Calculations with SevenNet-l3i5, run in SevenNet 0.13.0, are used to find the biaxial strain in the (0001) plane at which TiSe (NiAs type) has a maximum zone-centre phonon frequency without LO shift of 211.6 cm⁻¹ to within 2.0 cm⁻¹. Runs can be performed only at -2.4, -1.2, 0, +1.2 and +2.4 %.

Starting at 0 % gives 204.1 cm⁻¹. Too low, but a single run cannot show which way to go. A second run at -2.4 % gives 221.7 cm⁻¹. Drawing a straight line through the last two results gives about -1.0 %, so the next run is at -1.2 %, the nearest setting. It gives 213.0 cm⁻¹. That meets the target of 211.6 cm⁻¹ within the tolerance, and the search stops after three runs.